The task was to find a crystal with a volume per atom of 10.59 Å³, within 0.80 Å³, among 11 crystals of four elements. Calculations used r2SCAN in VASP 6.6.1, one crystal after another.

For each candidate, the mean atomic mass was known in advance. The table gives it.

```
candidate    structure  mean atomic mass (u)
AlCd2AgSe4       I-42m                 84.44
Hf2TiNbO8         Cmm2                 52.15
LaSc2AlN4        I-4m2                 38.98
CsSnBr2Cl       P4/mmm                 89.38
Li2TaNbO6           C2                 38.37
TiVMoN3           Imm2                 39.46
Ni4WMo3O16          C2                 40.10
BaMgI2F2            Cm                 75.57
Ga2In2Sb3As         Pm                101.16
GaCd2AgO4         Aem2                 58.30
SiGe8SnC2           Cm                 62.65
```

Earlier results for crystals of four elements showed a pattern. Those with a higher mean atomic mass mostly had a larger volume per atom. This guided the choice.

Hf2TiNbO8 was calculated first. The volume per atom was 11.85 Å³. Too high. The next candidate needed a lower mean atomic mass. Ni4WMo3O16 had 40.10 u and gave 10.54 Å³. The crystal matched the target. We stopped here.